Calculations with LDA, performed in SIESTA 5.4.2, are used to locate the strain along [1-100] under uniaxial stress at which InAgO2 (R-3m) has a volume per atom of 14.362 Å³, within 0.020 Å³. Within this study, a crystal can be computed at -2.4, -1.2, 0, +1.2 and +2.4 % only.

Starting at +1.2 % gives a value of 14.442 Å³. It is well established that stretching a crystal usually gives it more volume. As the current result was too high, the setting -1.2 % was the sensible next choice, and it returned 14.283 Å³.

A straight line through the previous two results meets the target at approximately 0.0 %. Running at the nearest available setting, 0 %, gives 14.362 Å³. That is close enough to the target of 14.362 Å³, so the search stops after three runs.